The task: find the pressure that gives Ca3Ga (Fm-3m) a volume per atom of 25.650 Å³, within 0.200 Å³. We use r2SCAN in GPAW 26.7.0. Only the settings 0, 2, 4 and 6 GPa are available for a run, and the search stays within them.

We start at 0 GPa and obtain 30.371 Å³. At this point the value is too high. The next run uses 4 GPa, because pressure lowers the volume per atom, and it gives 26.850 Å³. From a straight line through the last two points, the target lies at about 5.4 GPa. The nearest setting, 6 GPa, gives 25.620 Å³. The result falls within the tolerance, which completes the search.